Adjustment of pressure to reach a specified lattice parameter a for In2TeS (Ima2)

The pressure at which the lattice parameter a of In2TeS (Ima2) reaches 6.75 Å, within 0.01 Å, is determined from PET-OMat-S calculations performed with UPET. Runs could be performed at 0, 1, 2, 3 and 4 GPa only.

At 0 GPa, a value of 6.93 Å is obtained. The value obtained so far was too high. Since pressure usually shortens the lattice parameters, the search was moved to 1 GPa, where 6.87 Å was obtained.

Linear estimation based on the last two runs gives a setting of about 3.0 GPa. The run at 3 GPa, the closest available, results in 6.78 Å. From a straight line through the two most recent results, the target is expected at about 3.7 GPa. At 4 GPa, the nearest available setting, 6.75 Å is obtained. The target of 6.75 Å is thus met within the tolerance, and no further runs were required.